### A search among films that contain oxygen for a given electron affinity

This page tracks a search through 13 films that contain oxygen for an electron affinity of 1.17 eV within 0.20 eV, with each candidate calculated separately in GPAW at the PBEsol level. Before these calculations, all structures were relaxed with PBE. Below is the band gap of every candidate as obtained in earlier calculations.

| candidate | crystal structure | film | band gap (eV) |
|---|---|---|---|
| In2Ge2O7(110) | C2/m | 16.0 Å | 1.45 |
| TiO2(001) | I4_1/amd | 9.7 Å | 1.45 |
| CsClO3(100) | Pmn2_1 | 9.8 Å | 5.16 |
| ZrTiO4(100) | I-4m2 | 5.9 Å | 2.47 |
| Ge3SeO5(001) | – | 11 Å, Se at the surface | 1.26 |
| YTaO4(100) | I-4m2 | 8.0 Å | 3.51 |
| TiSnO4(100) | Cmmm | 10.0 Å | 0.82 |
| CdSO4(100) | Pmn2_1 | 13.2 Å | 2.54 |
| InGaZnO4(11-20) | R3m | 6.7 Å | 1.46 |
| CaHfTeO2(100) | I4mm | 7.6 Å | 1.04 |
| WPbO4(001) | I4_1/a | 6.1 Å | 3.52 |
| TaNO(001) | P2_1/c | 10.3 Å | 1.80 |
| MgGeO3(0001) | R-3 | 18.6 Å | 3.59 |

To pick candidates, we rely on what earlier results for films that contain oxygen show: those with a larger band gap mostly have a smaller electron affinity.

A first calculation for WPbO4(001) gives an electron affinity of 3.86 eV.

That is too high, so a crystal with a larger band gap is next: CsClO3(100), whose band gap is 5.16 eV. It gives 1.06 eV.

Since the result agrees with the target value, 1.17 eV, within the tolerance, this is the crystal we wanted.